## Candidates for a target volume per atom among crystals of four elements

Objective: identify which of 14 crystals of four elements has a volume per atom of 26.749 Å³, within 0.600 Å³. The volume per atom is calculated with PET-MAD-S 1.6 in UPET 0.3.1, one candidate at a time. For guidance, the already known mean atomic mass of the candidates is tabulated below.

```
candidate            mean atomic mass (u)
Li2NbBiO6 (R-3)                      41.2
Y2MgAg2Sn (P3m1)                     89.4
ZrHf2Ta2N5 (Imm2)                    88.0
Ti3Al2Mo3C4 (P-3m1)                  44.5
AlCuSeS (Pmm2)                       50.4
K2Au2GeSe4 (Fddd)                    95.6
GaIn2Te2Se (Immm)                   105.6
InB5Sb4As2 (P3m1)                    67.1
Mg2Hg4Se3S3 (P3m1)                   98.7
CdCu2SnS4 (I-4)                      60.8
TiTa3WC5 (Imm2)                      83.5
AlGa3In2N6 (P31m)                    45.8
Hf2Ta2NbC5 (Imm2)                    87.2
Sr2WMoO8 (I-4)                       48.6
```

For crystals of four elements, earlier results show that those with a higher mean atomic mass mostly have a larger volume per atom. The next candidate is chosen on this basis. First run: Li2NbBiO6, giving 11.146 Å³. Since the value falls short of the target, Mg2Hg4Se3S3 is chosen next for its higher mean atomic mass of 98.7 u. Result: 26.807 Å³. The target of 26.749 Å³ is met by this crystal, and the search stops here.